The aim is a transverse strain of 0.3 % for NbMo3 (Cmmm), within 0.1 %, and the setting to vary is the strain along [010] under uniaxial stress. Each run is a PET-OMat-S calculation in UPET. Keep in mind that the only settings I am able to compute are -2, -1, +1 and +2 %.

The first run, at -2 %, gives 0.7 %.

The value so far is too high. Since a crystal that is stretched in one direction usually shrinks across it, I move to +1 %, which gives -0.3 %.

If the value changed linearly, the target would be reached at about -0.8 %. The closest available setting is -1 %. It gives 0.3 %.

That meets the target 0.3 % within the tolerance, and I stop.